Which of the 10 films with (11-20) faces has an electron affinity of 4.289 eV? A result within 0.100 eV is accepted, and the electron affinity is obtained for each candidate separately from revPBE+D3(BJ) calculations in CP2K 2026.2. All structures used here had been relaxed beforehand, with PBE.

Earlier calculations give the band gap of the candidates, which is tabulated below.

| candidate | crystal structure | film | band gap (eV) |
|---|---|---|---|
| Cs2RbTlI4(11-20) | – | 11 Å, Tl at the surface | 3.6 |
| GaInAsN(11-20) | P3m1 | 5.6 Å | 0.3 |
| AlGaO3(11-20) | R-3 | 9.9 Å | 2.2 |
| InBP2(11-20) | R3m | 3.7 Å | 1.2 |
| CdTe(11-20) | wurtzite | 7.0 Å | 2.0 |
| CsRbI2(11-20) | – | 11 Å, Rb at the surface | 3.6 |
| Si2GeC(11-20) | R3m | 3.6 Å | 0.9 |
| Al2AsP(11-20) | R3m | 4.0 Å | 2.2 |
| LaGaO3(11-20) | R-3c | 8.4 Å | 2.6 |
| InAlN2(11-20) | P3m1 | 5.0 Å | 0.7 |

For films with (11-20) faces, earlier results indicate that the electron affinity is mostly smaller where the band gap is larger. This trend is used in choosing the next candidate.

A first calculation is made for LaGaO3(11-20), giving 3.382 eV.

A value below the target calls for a crystal with a smaller band gap. The choice falls on CdTe(11-20) (2.0 eV), which yields 3.111 eV.

The result for CdTe(11-20) has moved away from the target, contrary to the rule of thumb, so the band gap is evidently not all that matters. The search is nevertheless continued. Since the result falls short of the target, the next candidate should have a smaller band gap. InAlN2(11-20) is chosen (0.7 eV), and 4.295 eV is obtained.

This result is within the tolerance of the target, so the search among the crystals is complete.